Adjusting the biaxial strain in the (010) plane to set the density of YAl2Ga2InP6 (Cm)

To determine at which biaxial strain in the (010) plane the density of YAl2Ga2InP6 (Cm) comes to 3.64 g/cm³ (within 0.01 g/cm³), we performed a series of PBEsol calculations with VASP. Runs can be carried out only at -2.4, -1.6, -0.8 and 0 %, with no intermediate settings.

The search starts at 0 % with a result of 3.57 g/cm³. So far the value is too low. It is known that stretching a crystal usually lowers its density, and the search therefore continues with -1.6 %, for which we obtain 3.64 g/cm³. With this result inside the tolerance, the search stops, having taken two runs in total.